The task is to find, among 8 crystals that contain cobalt, a crystal with a minimum direct gap of 1.04 eV give or take 0.03 eV. We work through the candidates one by one, using PW91 in GPAW 26.7.0. All calculations start from crystal structures relaxed with PBE. The following table gives the known mean atomic mass for every candidate.

```
candidate   structure  mean atomic mass (u)
CoSb3            Im-3                 106.1
LiCoO2           R-3m                  24.5
Co2SbAsS2        P2_1                  63.1
Li2NbCo3O8       R-3m                  29.4
Li2Co3SbO8       R-3m                  31.5
Li2TaCo3O8       R-3m                  35.7
NaCoO2           R-3m                  28.5
Li2VCo3O8        R-3m                  26.4
```

Earlier results show that, for crystals that contain cobalt, the minimum direct gap is mostly smaller where the mean atomic mass is higher. This is the rule we use to pick candidates.

Our first calculation is for Co2SbAsS2, with a result of 0.69 eV. The result is below the target. We therefore move to a lower mean atomic mass and try Li2TaCo3O8 (35.7 u), which gives 0.96 eV. Drawing a straight line through the last two results, we expect the target near a mean atomic mass of 27.6 u. The closest remaining candidate is NaCoO2, at 28.5 u, which gives 1.03 eV. With that, this crystal meets the target of 1.04 eV, and no further candidates need checking.